**HfB2 (P6/mmm): density as a function of biaxial strain in the (0001) plane**

Which biaxial strain in the (0001) plane gives HfB2 (P6/mmm) a density of 11.240 g/cm³? The tolerance is 0.020 g/cm³. Runs with PBEsol in VASP settle this. The permitted settings are 0, +0.8, +1.6 and +2.4 %. Runs at other settings are not possible.

Starting at 0 % gives a value of 11.382 g/cm³. The result up to now is too high. The relevant fact is that stretching a crystal usually lowers its density. This points toward +1.6 %. At +1.6 % the value is 11.127 g/cm³.

The last two runs define a straight line. It meets the target at about +0.89 %. At +0.8 %, the nearest setting, the value is 11.253 g/cm³. The tolerance is met. The search is complete after three runs.